Screening point defects in crystals that contain zinc for substitution energy

Which of 11 point defects in crystals that contain zinc has a substitution energy of 2.5 eV, to within 0.2 eV? The substitution energy is obtained candidate by candidate from PET-OMAD-S calculations in UPET 0.3.1. The change in volume per atom of every candidate is known from earlier calculations and is given in the following table.

| candidate | crystal structure | defect | change in volume (%) |
|---|---|---|---|
| Zn2CdO3 | P3m1 | Ga-doped, cell of 24 atoms | -2.174 |
| LaZnAgAs2 | P3m1 | Pb-doped, cell of 30 atoms | 2.715 |
| MgZn2CdS4 | P3m1 | In-doped, cell of 32 atoms | 0.453 |
| Mg2Zn3Te5 | R3m | Cl-doped, cell of 40 atoms | -0.573 |
| LuZnInNi | F-43m | Cu-doped, cell of 32 atoms | -0.510 |
| ZnAg2SiO4 | Pc | Ga-doped, cell of 32 atoms | 1.081 |
| ZnCdSe2 | P-4m2 | B-doped, cell of 32 atoms | -2.282 |
| ZnS | zinc blende | Sb-doped, cell of 32 atoms | 2.628 |
| Mg2Zn5O7 | R3m | Al-doped, cell of 42 atoms | -0.216 |
| ZnSnAs2 | I-42d | Cu-doped, cell of 32 atoms | -0.823 |
| ZnO | rock salt | Sb-doped, cell of 54 atoms | 2.781 |

In earlier work on point defects in crystals that contain zinc, crystals with a larger change in volume per atom were mostly found to have a higher substitution energy. The search uses this tendency to select candidates.

1. The initial calculation, for Pb-doped LaZnAgAs2, yields 1.4 eV.
2. Since the result is too low, Sb-doped ZnO is chosen next for its larger change in volume per atom (2.781 %). Its calculation yields 2.6 eV.

This crystal is therefore the one sought, and the search ends.